Among 8 crystals that contain scandium, which has a median optical transition energy of 4.33 eV, within 0.20 eV? To find out, we calculated the median optical transition energy of one candidate at a time with HSE06 in VASP. The following table lists the minimum direct gap of each candidate, taken from earlier calculations.

| candidate | structure | minimum direct gap (eV) |
|---|---|---|
| Sc2Ge2O7 | C2/m | 6.4 |
| ScAg2BiS4 | P2/m | 2.2 |
| ScAg2SbS4 | P2/m | 1.6 |
| La2ScAlO6 | R-3 | 6.2 |
| ScAg2AsS4 | P2/m | 1.5 |
| ScB3N4 | P-43m | 4.8 |
| ScInAg2S4 | P2/m | 2.6 |
| ScGa3N4 | P-43m | 3.7 |

Earlier results for crystals that contain scandium show that those with a larger minimum direct gap mostly have a higher median optical transition energy. We use this to guide the choice of candidates.

A first calculation for ScAg2BiS4 gives 4.61 eV. This is too high, so the next candidate should have a smaller minimum direct gap. We chose ScAg2SbS4, with a minimum direct gap of 1.6 eV, which gives 4.23 eV. With this result, the crystal is identified after two runs.